Calculations with SevenNet-0 in SevenNet, made for one candidate at a time, are used to identify which of 11 crystals that contain gold has a formation energy of -0.3066 eV/atom, within 0.0400 eV/atom.

For all candidates, the mean atomic mass is known already, as listed here.

```
candidate           mean atomic mass (u)
Al5Cu3Au2 (C2/m)                   71.95
Ag2Au2TeSe (Amm2)                 136.04
BaAl2AuGe (I4mm)                   92.18
GaCd2AuO4 (Aem2)                   69.44
AuIr (CsCl type)                  194.59
InCuAuPd (P3m1)                   120.44
Zr2AuSbO6 (P4/mmm)                 59.72
ScAuSe2 (R-3m)                     99.97
In2Au (R3m)                       142.20
Ta3Au (Pm-3n)                     184.95
AlAuSe2 (R3m)                      95.47
```

Earlier results for crystals that contain gold show that those with a higher mean atomic mass mostly have a higher formation energy, and this guides the choice. Calculation begins with Ag2Au2TeSe, which gives -0.0151 eV/atom. Because the last result is too high, InCuAuPd is chosen next for its lower mean atomic mass, 120.44 u. It yields -0.0927 eV/atom. According to a linear estimate from the last two results, the target corresponds to a mean atomic mass of about 77.44 u. The nearest remaining candidate is Al5Cu3Au2, at 71.95 u, which yields -0.2829 eV/atom. At -0.2829 eV/atom, the result for Al5Cu3Au2 lies within the tolerance, completing the search after three runs.